The task is to find, among 11 crystals that contain silicon, one with a bulk modulus of 80.4 GPa, give or take 7.0 GPa. Each candidate is calculated in turn with r2SCAN in VASP 6.6.1.

The volume per atom of every candidate is known from previous calculations. Here they are.

| candidate | volume per atom (Å³) |
|---|---|
| ZrMoSi (Pnma) | 16.9 |
| SiGe2 (C2/m) | 21.8 |
| SiGe (R-3m) | 21.4 |
| NiSiGe (half-Heusler) | 14.2 |
| Cu2HgSiTe4 (I-42m) | 28.0 |
| Ga2SiSe (I-42d) | 23.2 |
| Si3Pb (Fmm2) | 25.7 |
| FeSi (CsCl type) | 10.2 |
| PtRhSi (half-Heusler) | 14.8 |
| FeSi (P2_13) | 10.7 |
| RuSi (P2_13) | 13.0 |

Among crystals that contain silicon, a larger volume per atom usually goes with a lower bulk modulus. The search uses this as a guide. Starting with Si3Pb, we get 63.0 GPa. The result falls short. We turn to a crystal with a smaller volume per atom: Ga2SiSe, at 23.2 Å³. Its result is 64.4 GPa. This is below the target. A candidate with a smaller volume per atom should help, and SiGe2 has one, at 21.8 Å³. Its result is 82.0 GPa. That makes this crystal the answer. It took three runs to find it.